### Finding the right pressure for the volume per atom of Sc2SeO2 (I4/mmm)

At what pressure does the volume per atom of Sc2SeO2 (I4/mmm) reach 14.281 Å³, within 0.090 Å³? Calculations with PET-OMat-S in UPET answer the question. The calculations could be run only at 0, 5, 10 and 15 GPa.

We start at 0 GPa. The result is 15.069 Å³. A known effect guides the next step: pressure lowers the volume per atom. The value so far is too high. So the search moves to 10 GPa. That run gives 13.771 Å³.

By a linear estimate, the target lies near 6.1 GPa. The next run uses the closest setting, 5 GPa. It returns 14.341 Å³. The value falls within the tolerance. With three runs, the search is complete.